The biaxial strain in the (001) plane is varied for WMoO6 (P2_1/m). The aim is a density of 5.394 g/cm³, with a tolerance of 0.010 g/cm³. VASP 6.6.1 computes each run with PBE. We can run the calculation at 0, +1, +2 and +3 %, and at no other setting.

The first run is at +2 %. It gives 5.273 g/cm³.

The value so far is too low. We know that stretching a crystal usually lowers its density. The next setting is therefore 0 %. It gives 5.395 g/cm³.

This matches the target of 5.394 g/cm³ within the tolerance. The search ends after two runs.

Between the runs, the value would be exactly 5.394 g/cm³ near +0.02 %.